Sr2VO4 (I4/mmm): setting the density by means of biaxial strain in the (100) plane

The aim is to find the biaxial strain in the (100) plane at which the density of Sr2VO4 (I4/mmm) reaches 5.381 g/cm³, within 0.005 g/cm³. This is determined by calculations with PBEsol in VASP 6.6.1. Calculations are available only at the following settings: -1.5, -1, -0.5 and 0 %.

An initial calculation at -1.5 % yields 5.452 g/cm³. With the value too high, the relation that stretching a crystal usually lowers its density determines the side on which to continue. The run at -1 % returns 5.417 g/cm³.

The straight line through the two latest results crosses the target at about -0.49 %. Accordingly, the next run is made at -0.5 %, the closest available setting. It gives 5.382 g/cm³. As this lies within the tolerance, the search terminates here.